We want the minimum direct gap of Sn2Se3S (P3m1) to be 1.52 eV, give or take 0.02 eV. The setting we change is the pressure. Each run is an HSE06 calculation in VASP. The structures used here come from an earlier relaxation with PBE+D3(BJ). The calculations can be done at 0, 1.5, 3, 4.5 and 6 GPa. No other settings are available.

The first run, at 0 GPa, gives 1.62 eV.
The first run sat at one end of the settings, and the value was too high. There is nowhere to go but the other way. So the next run uses 1.5 GPa, which gives 1.56 eV.
Using a straight line through the last two runs, we expect the target near 2.5 GPa. The closest setting is 3 GPa, and it gives 1.52 eV.
The search ends here, after three runs, since this result meets the target within the tolerance.